## Adjusting the pressure to set the lattice parameter a of Co2Cu4PdPt (P4mm)

The question was at which pressure the lattice parameter a of Co2Cu4PdPt (P4mm) would reach 2.6433 Å, within 0.0030 Å. Calculations with CHGNet 0.3.0 in the chgnet package were used to answer it. Only the settings 0, 5, 10 and 15 GPa were open to calculation.

A first run was made at 0 GPa. It gave 2.6808 Å. The value obtained so far was too high. Since pressure usually shortens the lattice parameters, the next run used 5 GPa, which gave 2.6634 Å. A straight line through the two most recent runs met the target at roughly 10.8 GPa. Since 10 GPa was the nearest available setting, it was taken next. It gave 2.6424 Å. This result met the target of 2.6433 Å within the tolerance, which ended the search after three runs.